Using GFN1-xTB in tblite, we searched for the pressure giving a mean nearest-neighbour distance of 2.6972 Å for Rh (hcp), to within 0.0010 Å. Only the settings 0, 1.5, 3, 4.5 and 6 GPa were accessible to the calculations.

A first run at 0 GPa gave 2.7140 Å. The result so far was too high. It is known that pressure usually brings the atoms closer together, so 1.5 GPa was chosen next and gave 2.7071 Å. From a straight line through the last two points, the target lay at about 3.7 GPa. The run at 3 GPa, the nearest setting, gave 2.7006 Å. The direction was right but the step too small, so we tried 4.5 GPa. This gave 2.6943 Å. The target of 2.6972 Å fell between the results of two adjacent settings, 3 GPa and 4.5 GPa. Neither was within the tolerance, so the search found no setting. The closest result, 2.6943 Å, came from 4.5 GPa. A linear estimate placed the target near 3.8 GPa.